### Finding the strain along [010] under uniaxial stress that gives Si2GeN4 (P2_1/m) a chosen minimum direct gap

We asked at which strain along [010] under uniaxial stress the minimum direct gap of Si2GeN4 (P2_1/m) reaches 3.913 eV, to within 0.007 eV, and answered this with PBE+D3(BJ) calculations in CP2K 2026.2. The geometries entering these calculations come from a prior relaxation with PBEsol. Only the settings -1, 0, +1 and +2 % are accessible in these calculations.

A first run at 0 % gives 4.038 eV.

This lies above the target. To learn in which direction the value changes, a second run was made at +1 %, giving 3.994 eV.

Fitting a straight line to the last two points gives an estimate of about +2.8 %. The next run is at the nearest available setting, +2 %, and gives 3.912 eV.

This is within the tolerance of the target, and the search ends here.

To make the procedure easier to follow, the runs described above are listed here in the order they were made.

```
strain (%)	minimum direct gap (eV)
0	4.038
1	3.994
2	3.912
```